The aim is a substitution energy of 0.33 eV (within 0.08 eV) among 10 gallium-doped crystals. PBEsol calculations in the unnamed code treat one candidate at a time. From earlier calculations, the change in volume per atom of every candidate is already known and is given in the following table.

| candidate | crystal structure | defect | change in volume (%) |
|---|---|---|---|
| FeCo3 | P-6m2 | Ga-doped, cell of 36 atoms | 0.58 |
| CuAu5Sn6 | C2/m | Ga-doped, cell of 36 atoms | 0.48 |
| Zn4BeTe2Se3 | Imm2 | Ga-doped, cell of 30 atoms | 1.36 |
| AlPt3 | I4/mcm | Ga-doped, cell of 32 atoms | 0.17 |
| Ni2Ge | P6_3/mmc | Ga-doped, cell of 36 atoms | -0.03 |
| Nb3In | Pm-3n | Ga-doped, cell of 32 atoms | -0.90 |
| CaNiGe | P4/nmm | Ga-doped, cell of 24 atoms | 0.47 |
| Al5Mo | R-3c | Ga-doped, cell of 48 atoms | 0.00 |
| HfCoNiSi2 | C2/m | Ga-doped, cell of 30 atoms | 0.69 |
| Pt2Bi2O7 | Fd-3m | Ga-doped, cell of 44 atoms | -0.69 |

Among gallium-doped crystals, a larger change in volume per atom has mostly gone with a higher substitution energy in earlier results. The choice of candidates follows this trend.

We begin with Ga-doped Pt2Bi2O7, obtaining -3.12 eV. Next is Ga-doped HfCoNiSi2, whose change in volume per atom of 0.69 % is larger. Its result is 1.20 eV. A straight line through the last two results puts the target at a change in volume per atom of about 0.41 %. Closest among those left is Ga-doped CaNiGe (0.47 %), which gives 0.41 eV. Matching the target of 0.33 eV, this crystal is the one sought, found after three runs.